The question is which of 9 crystals that contain arsenic has a formation energy of -2.054 eV/atom, within 0.050 eV/atom. To answer it, the formation energy is calculated with PBE+U in VASP 6.6.1, one candidate after the other.

Each candidate is listed here with its mean atomic mass, which needs no new calculation.

```
candidate    structure  mean atomic mass (u)
CdCo2As2O8        Fddd                  39.1
LiEuAs            Pnma                  77.9
Sr2GdSb2As2       Fdd2                 103.7
MnHg2As2O9        I4cm                  53.6
GdNi6As4         P-6m2                  73.6
Eu3Pd4As4         Pmmm                 107.4
GdAuSbAs        P4/nmm                 137.7
Cs2MnAs2O7          Cc                  48.5
Li2Mn3AsO8        C2/m                  27.3
```

Among crystals that contain arsenic, a higher mean atomic mass mostly goes with a higher formation energy, according to earlier results. The search uses this to choose the next candidate.

For CdCo2As2O8, the first candidate, the calculated formation energy is -1.545 eV/atom. Since the value is too high, we turn to Li2Mn3AsO8, with a lower mean atomic mass of 27.3 u. The result is -2.062 eV/atom. With this result, the search has found its crystal after two runs.